## Finding the pressure that gives YTaO4 (P-4m2) a chosen band gap

This search looks for the pressure that gives YTaO4 (P-4m2) a band gap of 3.637 eV. The tolerance is 0.006 eV. Each run uses G0W0@PBE in VASP. Before these calculations, the structures had been relaxed with PBEsol. Settings are fixed in advance. They are 0, 3, 6 and 12 GPa, and runs are possible at these only.

At 0 GPa, the first calculation gives 3.654 eV. The first run used the setting at one end of the range. Its value was too high. Only settings on one side remain. The next run uses 6 GPa. It gives 3.605 eV. The last two runs define a straight line. It meets the target near 2.1 GPa. The run is made at 3 GPa, the nearest setting, and gives 3.626 eV. No setting meets the target. Its value, 3.637 eV, falls between the results for 0 GPa and 3 GPa. These two settings are neighbours. Both miss by more than the tolerance. 3 GPa comes closest, with 3.626 eV. Linear interpolation puts the target at about 1.8 GPa.